# Finding the share of Ag replaced by K that gives AgCl (rock salt) its target Poisson's ratio

We want the share of Ag replaced by K at which the Poisson's ratio of AgCl (rock salt) comes to 0.43, give or take 0.01. Calculations with PET-OMAD-S in UPET should tell us. The settings available for runs are 0, 25, 75 and 100 %, and only those.

Our first run is at 100 %. It comes out at 0.27.

The starting run used an end-of-range setting, and the result undershot. Only one side is left to try, so 25 % comes next, with a result of 0.39.

A linear estimate from the last two points puts the target near 0 %, so we run the closest setting, 0 %, and get 0.43.

Close enough to the target of 0.43, so we are done after three runs.